My aim was to find the share of As replaced by P for which the band gap of GaAlAs2 (Cm) comes to 1.279 eV with an accuracy of 0.010 eV. I did this with WC in SIESTA 5.4.2. Only 0, 33.3, 66.7, 83.3 and 100 % could be used as settings in my runs.

For a starting point I chose 83.3 %. This gave 1.362 eV.
The value was above the target, but with only one run I did not know in which direction to change the setting. I therefore tried 33.3 % next and got 1.275 eV.
The result is within the tolerance, which ended the search after two runs.